Calculations with revTPSS in VASP 6.6.1 are used to find, among 8 crystals that contain barium, a crystal with an effective electron mass of 0.359 mₑ, within 0.006 mₑ. The candidates are treated one at a time. Prior to these calculations, the crystal structures were relaxed with PBE.

Previous calculations have established the minimum direct gap of each candidate. The table below presents these values.

```
candidate    structure  minimum direct gap (eV)
BaCa7Zn4S12         Pm                    2.360
Ba3Zr2HfO9       P-3m1                    3.571
BaSrTi2O6           Pm                    2.681
BaZn4Pb7S12         Pm                    1.643
Ba2TiPbO6        Fm-3m                    1.415
BaSrHf2O6       P4/mmm                    3.956
CsBa2AsCl2       P-6m2                    1.255
BaSrF4            R-3m                    6.925
```

The choice of candidates draws on earlier results for crystals that contain barium, which indicate that a larger minimum direct gap mostly goes together with a larger effective electron mass.

As the first candidate, BaCa7Zn4S12 is calculated, yielding an effective electron mass of 0.517 mₑ.

This value is too high, so a crystal with a smaller minimum direct gap is considered next: CsBa2AsCl2, whose minimum direct gap is 1.255 eV. It gives 0.360 mₑ.

The deviation from the target lies within the tolerance. This crystal is accordingly the one sought, found after two runs.